**Tuning the Fermi velocity of TiTaC2 (R-3m) through the biaxial strain in the (0001) plane**

To find the biaxial strain in the (0001) plane at which TiTaC2 (R-3m) attains a Fermi velocity of 6.646 ×10⁵ m/s, within 0.010 ×10⁵ m/s, we performed a series of PBEsol calculations with GPAW. Since runs are possible only at -0.5, 0, +0.5 and +1 %, the answer is restricted to these values.

The first calculation, at 0 %, gives 6.801 ×10⁵ m/s. As this exceeds the target and the direction of the dependence was not yet known, we made a second run at +1 % and obtained 6.642 ×10⁵ m/s. This is close enough to the target of 6.646 ×10⁵ m/s to fall within the tolerance, which ended the search.